Search over 9 crystals that contain fluorine for a band gap on the k-point mesh of 2.3 eV, within 0.1 eV. Method: PBE+U. Program: VASP. One candidate per run. Zero stands for any gap under 0.1 eV.

The formation energy of each candidate is known from earlier calculations. The table lists them.

```
candidate           formation energy (eV/atom)
RbCrF5 (P1)                             -2.891
VTl3F8 (Cmcm)                           -2.494
NaMnTl2F6 (I4/mmm)                      -2.579
CaCoF5 (C2/c)                           -3.115
MnNiCuF6 (P4_2nm)                       -2.361
Rb2Cr3TlF12 (R-3m)                      -2.983
RbMgCrF7 (Cmcm)                         -3.087
MgCrAgF6 (P321)                         -2.830
Na4CrCuF8 (P4/mmm)                      -2.649
```

For crystals that contain fluorine, earlier results indicate that the band gap on the k-point mesh is mostly smaller where the formation energy is higher. The search uses this to decide which candidate to try. The search starts with Na4CrCuF8. The result is 0.0 eV. The result is below the target. RbMgCrF7 has a lower formation energy (-3.087 eV/atom) and is tried next. It gives 2.1 eV. Too low, so the search moves to a lower formation energy. CaCoF5 has -3.115 eV/atom and gives 2.3 eV. That matches 2.3 eV. Search done after three runs.